**Selecting among crystals of space group P-3m1 by elastic constant C11**

The search asks which of 13 crystals of space group P-3m1 has an elastic constant C11 of 123 GPa, within 10 GPa. The elastic constant C11 is calculated with PET-OMat-S in UPET, one candidate at a time.

For each candidate, the volume per atom is already available from earlier calculations and is collected in the table that follows.

| candidate | volume per atom (Å³) |
|---|---|
| AuRhSn2 | 21.36 |
| AuPd5Sn6 | 21.17 |
| LaScO3 | 14.00 |
| Al3Co2 | 13.66 |
| SrTi2Si2 | 24.03 |
| TiCrWN3 | 9.55 |
| HfTi2C2N | 10.79 |
| Ag5AuSn6 | 24.19 |
| TiTaN2 | 10.48 |
| KIrS2 | 20.77 |
| Hf2InS3 | 22.27 |
| BaCd2Sb2 | 33.66 |
| PdPtSn2 | 20.79 |

Among crystals of space group P-3m1, earlier results indicate that a larger volume per atom mostly goes with a lower elastic constant C11, so the search was steered by the volume per atom of each candidate.

The search starts with Al3Co2, whose elastic constant C11 comes out at 233 GPa. That result is too high, so the next candidate is a crystal with a larger volume per atom: KIrS2, whose volume per atom is 20.77 Å³. It gives 153 GPa. Drawing a straight line through the two most recent results places the target near a volume per atom of 23.44 Å³. The nearest remaining candidate is SrTi2Si2 (24.03 Å³), which yields 77 GPa. A straight line through the last two results puts the target at a volume per atom of about 22.06 Å³. Of the candidates left, Hf2InS3 comes closest, with 22.27 Å³, and gives 108 GPa. According to a linear estimate based on the last two results, a volume per atom of about 21.42 Å³ should meet the target. Of the remaining candidates, AuRhSn2 lies closest at 21.36 Å³, and the calculation returns 118 GPa. This crystal is therefore the one the search was looking for, found after five runs.